### Locating the biaxial strain in the (0001) plane that yields a desired in-plane stress for W2C (CdI2 type)

At which biaxial strain in the (0001) plane does the in-plane stress of W2C (CdI2 type) reach 2.80 GPa, within 0.70 GPa? We answer this with MACE-MPA-0 calculations in MACE 0.3.16. Calculations are available only at -1.6, -0.8, +0.8 and +1.6 %.

A first calculation at -1.6 % returns -6.50 GPa. The value obtained so far is too low. It is known that more stretching needs more tensile stress, so the search moves to -0.8 % and obtains -3.24 GPa. The last two results, joined by a straight line, meet the target at roughly +0.68 %. At +0.8 %, the nearest setting, the calculation yields 3.26 GPa. No further adjustment is required, as this result meets the tolerance.

For reference, each run is listed below in order of execution.

| strain (%) | in-plane stress (GPa) |
|---|---|
| -1.6 | -6.50 |
| -0.8 | -3.24 |
| 0.8 | 3.26 |